You wanted to know at which biaxial strain in the (0001) plane MgZn3Te2Se2 (P3m1) has a density of 4.93 g/cm³, to within 0.01 g/cm³. I ran PBEsol in GPAW at several settings to find out. For the setting itself, the options are limited to 0, +0.8, +1.6 and +2.4 %.

I started at 0 %, which gave 5.03 g/cm³.

With the current value too high, and given that stretching a crystal usually lowers its density, the sensible next step was +0.8 %. It produced 4.98 g/cm³.

A straight line through the last two runs reaches the target at about +1.60 %. The nearest setting available is +1.6 %, which gave 4.92 g/cm³.

This lands close enough to the target of 4.93 g/cm³, and the search ended after three runs.

In case it helps, the table below has each of these runs, in the order they were made.

| strain (%) | density (g/cm³) |
|---|---|
| 0 | 5.03 |
| 0.8 | 4.98 |
| 1.6 | 4.92 |